Using rev-vdW-DF2 in Quantum ESPRESSO 7.5, we calculate the minimum direct gap of 13 crystals that contain lead one at a time until we find one at 1.529 eV, within 0.100 eV.

Earlier calculations already give the formation energy for every candidate. These values are collected here.

| candidate | formation energy (eV/atom) |
|---|---|
| Pb4SeS3 (Imm2) | -0.6030 |
| SnPb4Te4S (R3m) | -0.4192 |
| CaPb2I6 (P3m1) | -1.2707 |
| Pb8SeS7 (Fmm2) | -0.6156 |
| ZnPbTe2 (P-6m2) | -0.1589 |
| Sn2Pb2Se3S (Pm) | -0.5415 |
| SiPbP2 (R3m) | 0.0676 |
| CdPbCl4 (P2/m) | -1.2350 |
| CaPbCl4 (P4/nmm) | -1.7365 |
| BePb4Se4S (I4mm) | -0.4629 |
| HgPb2I6 (P3m1) | -0.7748 |
| SiPbSbAs (R3m) | 0.1527 |
| SrPbF4 (P4/nmm) | -3.1353 |

For crystals that contain lead, previous results suggest that the formation energy and the minimum direct gap tend to move in opposite directions: a higher formation energy mostly means a smaller minimum direct gap. The search makes use of this. For the first candidate, Sn2Pb2Se3S, the result is 0.837 eV. That is too low, so the next candidate should have a lower formation energy. We chose CdPbCl4, whose formation energy is -1.2350 eV/atom, and it gives 3.532 eV. The last two results define a straight line that reaches the target at a formation energy of about -0.7196 eV/atom. Among those left, HgPb2I6 is closest (-0.7748 eV/atom), and its result is 1.471 eV. This crystal meets the target within the tolerance, so no further candidates were needed after three runs.